We look for a crystal with a Young's modulus of 194 GPa, within 6 GPa, among 12 crystals that contain palladium. Candidates are calculated one at a time with PET-OMat-S, using UPET 0.3.1.

The following table gives the formation energy of the candidates, based on earlier calculations.

```json
[
  {"candidate": "Fe2Ni2Pd3Pt", "structure": "Amm2", "formation energy (eV/atom)": -0.10},
  {"candidate": "LiIn2Pd", "structure": "Heusler", "formation energy (eV/atom)": -0.46},
  {"candidate": "SrPdPt", "structure": "P-4m2", "formation energy (eV/atom)": -0.75},
  {"candidate": "Pd7W", "structure": "Fm-3m", "formation energy (eV/atom)": -0.02},
  {"candidate": "Pd8Si7Ge", "structure": "Pm", "formation energy (eV/atom)": -0.51},
  {"candidate": "Fe2Ni5Pd", "structure": "I4/mmm", "formation energy (eV/atom)": -0.06},
  {"candidate": "Na4AuPd3Pb4", "structure": "C222", "formation energy (eV/atom)": -0.28},
  {"candidate": "HgPd", "structure": "P4/mmm", "formation energy (eV/atom)": -0.17},
  {"candidate": "PdPtTe4", "structure": "P-3m1", "formation energy (eV/atom)": -0.39},
  {"candidate": "Ni5Pd", "structure": "C2/m", "formation energy (eV/atom)": 0.04},
  {"candidate": "Fe3CoNi7Pd", "structure": "Pmm2", "formation energy (eV/atom)": -0.07},
  {"candidate": "Fe2Co3Pd3", "structure": "P-4m2", "formation energy (eV/atom)": 0.00}
]
```

The selection is guided by a trend seen in earlier results for crystals that contain palladium: a higher formation energy mostly comes with a higher Young's modulus. A first calculation for SrPdPt gives a Young's modulus of 102 GPa. That is too low. A candidate with a higher formation energy is needed, so PdPtTe4 (-0.39 eV/atom) comes next and gives 67 GPa. Against expectation, PdPtTe4 lies further from the target. The formation energy alone does not decide the outcome, so the search goes on. Since the value is too low, the next choice is Ni5Pd, with a higher formation energy of 0.04 eV/atom. The result is 219 GPa. A straight line through the last two results puts the target at a formation energy of about -0.03 eV/atom. Of the candidates left, Pd7W comes nearest, at -0.02 eV/atom, and it gives 198 GPa. This is the crystal the search was looking for.